At what pressure does the mean nearest-neighbour distance of KInPd (half-Heusler) come to 2.95 Å, to within 0.01 Å? I looked for it with PBE, run in Quantum ESPRESSO. Any run would have to use one of 0, 1.5, 3 and 4.5 GPa.

The first run, at 0 GPa, gives 3.04 Å. The current value is too high. The relevant fact here is that pressure usually brings the atoms closer together. Following it, the next setting is 3 GPa. That run gives 2.96 Å. That result meets the target within the tolerance. No further runs are needed.